Which of the films that contain nitrogen has the wanted ionisation energy

The question is which of 12 films that contain nitrogen has an ionisation energy of 6.08 eV, within 0.10 eV. I calculated the ionisation energy with r2SCAN in VASP, one candidate at a time. These are the mean nearest-neighbour distance values from earlier calculations, one per candidate:

```
candidate	crystal structure	film	mean nearest-neighbour distance (Å)
B2PN(11-20)	R3m	8.6 Å	1.6329
ScInN2(110)	P4/mmm	9.1 Å	2.2321
SiN2(001)	Pa-3	11.1 Å	1.6040
Ge2SnN4(010)	P2_1/m	6.4 Å	1.8195
ScN(110)	zinc blende	10.3 Å	2.0638
AlB2N3(010)	Cc	4.0 Å	1.4706
KCSN(010)	Pbcm	16.4 Å	1.7202
HfMoN2O2(110)	C2/m	7.5 Å	1.8490
Sc3Al2N5(100)	C2/m	8.8 Å	2.0006
Sr4CoCuN4(100)	C2/m	12.4 Å	2.0949
Al4PN3(11-20)	P3m1	6.5 Å	1.8794
GaInAsN(11-20)	R3m	3.6 Å	2.0851
```

Among films that contain nitrogen, the earlier data show mean nearest-neighbour distance and ionisation energy mostly moving in opposite directions: a larger mean nearest-neighbour distance usually means a lower ionisation energy. The choice of candidates follows that. Starting with B2PN(11-20), the calculated ionisation energy is 5.01 eV. Too low means going to a smaller mean nearest-neighbour distance. For AlB2N3(010) (mean nearest-neighbour distance 1.4706 Å) the result is 6.02 eV. This crystal fits 6.08 eV, which means the search is over after two runs.